Which of the sheets that contain iodine has the wanted energy above the bulk

We search 15 sheets that contain iodine for an energy above the bulk of 0.315 J/m², within 0.010 J/m². Candidates are calculated one by one with PET-MAD-S 1.6+D3(BJ) in UPET.

Each candidate's mean nearest-neighbour distance, taken from earlier calculations:

```
candidate          form  mean nearest-neighbour distance (Å)
BiTeI          2 layers                                 3.11
ZnAl2P2I2      2 layers                                 2.39
Be2PI      single layer                                 2.19
LaI3           2 layers                                 3.19
CaCdI4         3 layers                                 3.03
ThTe2I2    single layer                                 3.02
BiI3           3 layers                                 3.08
Ga2Te2ICl      4 layers                                 2.45
BiSbI6         2 layers                                 3.04
MgZnI4         2 layers                                 2.86
CdI2           4 layers                                 2.99
SnPb3I8        2 layers                                 3.22
KYI2F2     single layer                                 2.63
CuI            4 layers                                 2.58
BiSbS2I2       2 layers                                 2.74
```

In sheets that contain iodine, a larger mean nearest-neighbour distance tends to come with a lower energy above the bulk. Earlier results show this, and it steers the next pick.

The first calculation, for ZnAl2P2I2, gives an energy above the bulk of 0.297 J/m². That is too low. So we take a crystal with a smaller mean nearest-neighbour distance: Be2PI, at 2.19 Å. It gives 0.307 J/m². This crystal fits. No further candidate is needed.